## Search among crystals of space group P-43m for a set bulk modulus

Which of these 13 crystals of space group P-43m has a bulk modulus of 18.3 GPa, within 3.0 GPa? We calculate the bulk modulus one candidate at a time, using PBE in GPAW. The table lists the formation energy for each candidate, from earlier calculations.

```
candidate,formation energy (eV/atom)
Si5Ge3,0.0260
Al4SbAs3,-0.3818
Na3Li4AgS4,-1.0282
K4SnS4,-0.9665
Si3Ge4Pb,0.1496
Ga4SbAs3,-0.2800
In4SbAs3,-0.2051
NbAg3S4,-0.5082
Ge3As4,-0.0007
Si4Ge3C,0.2311
Cd4Te3Se,-0.4954
Ta4GeC3,0.1085
Li4Zn3CdAs4,-0.5034
```

The choice follows a trend seen in earlier results. For crystals of space group P-43m, those with a higher formation energy mostly have a higher bulk modulus.

Start: NbAg3S4, with a bulk modulus of 23.6 GPa.

Above target. Next candidate: K4SnS4, whose formation energy is lower at −0.9665 eV/atom. Result: 16.6 GPa.

That matches the target of 18.3 GPa. This is the crystal sought.